Adjusting biaxial strain in the (001) plane to reach a set band gap for TaNbO5 (Cm)

Question: at which biaxial strain in the (001) plane does the band gap of TaNbO5 (Cm) reach 3.47 eV, within 0.01 eV? Answered by calculations with r2SCAN in VASP. Settings that can be run are limited to -2.25, -1.5, -0.75 and 0 %.

At 0 % the first run gives 3.26 eV.
The starting setting was the end of the available range, and its value was too low. The search can move in one direction only. Next: -1.5 %, giving 3.41 eV.
A linear estimate gives about -2.10 %. Run at -2.25 %, nearest possible: 3.47 eV.
The target was 3.47 eV, and this result is within tolerance. Done.